For Mn3In2Re3C2 (P4mm), the biaxial strain in the (110) plane giving a volume per atom of 13.51 Å³ within 0.01 Å³ is sought by calculation (SevenNet-l3i5, SevenNet 0.13.0). Available settings for the runs: -0.5, 0, +0.5 and +1 %. No other values can be run.

At +1 % the first run gives 13.70 Å³.

The value is too high. Stretching a crystal usually gives it more volume, so the search moves to +0.5 %, which gives 13.63 Å³.

The last two runs, joined by a straight line, put the target near -0.36 %. At -0.5 %, the nearest setting, the result is 13.51 Å³.

The target was 13.51 Å³, and this result is within tolerance. Done.